**Which pressure gives In2Ag (I4/mcm) the phonon-limited resistivity at 300 K we want?**

The task is to find the pressure at which In2Ag (I4/mcm) has a phonon-limited resistivity at 300 K of 10.3 μΩ cm, within 0.1 μΩ cm. I use PBEsol in the unnamed code for the calculations. I can only run the calculations at 0, 1, 2 and 4 GPa, so the answer must be picked from these settings.

At 4 GPa, the first result is 8.0 μΩ cm.
Too low on the first run, at a setting that cannot be pushed further: so the remaining candidates all lie on one side. The next run uses 1 GPa and gives 9.6 μΩ cm.
A straight line through the last two runs reaches the target at about −0.3 GPa. The nearest setting available is 0 GPa, and it gives 10.3 μΩ cm.
This is within the tolerance of the target, so I stop here after three runs.